GeSe (Pnma): setting the band gap by number of layers

For GeSe (Pnma), the question is which number of layers gives a band gap of 1.40 eV, to within 0.01 eV. It is answered with r2SCAN+rVV10 calculations in VASP. The geometries used were relaxed with rVV10 in advance. Only the following settings can be calculated: 1, 2, 3 and 4 layers.

Starting at 2 layers gives 1.29 eV. The result falls short of the target. To find the direction, a second run is made at 3 layers, which gives 1.24 eV.

The last step increased the distance from the target. A run at 1 layer, on the other side, gives 1.40 eV. That is close enough to 1.40 eV, and the search finishes here.